Screening of crystals of the CsCl type for a chosen density

I wanted to find which of 13 crystals of the CsCl type has a density of 9.8 g/cm³, within 0.3 g/cm³, calculating the density for one candidate at a time with r2SCAN+D3(BJ) in VASP. For every candidate, the mean atomic mass was known beforehand. It is listed below.

| candidate | mean atomic mass (u) |
|---|---|
| GdCd | 135 |
| PdGe | 90 |
| CuO | 40 |
| InSe | 97 |
| ZnAu | 131 |
| TiO | 32 |
| TiAl | 37 |
| PbS | 120 |
| PbTe | 167 |
| NaCr | 37 |
| MnAs | 65 |
| CoO | 37 |
| BaNa | 80 |

Earlier results for crystals of the CsCl type link the two properties: a higher mean atomic mass mostly means a higher density. I pick the candidate accordingly.

My first calculation was for TiO. It gave 5.9 g/cm³. The result is below the target. Next came PdGe, with a higher mean atomic mass of 90 u, which gave 9.7 g/cm³. That matches the target of 9.8 g/cm³ within the tolerance, so this is the crystal I was after.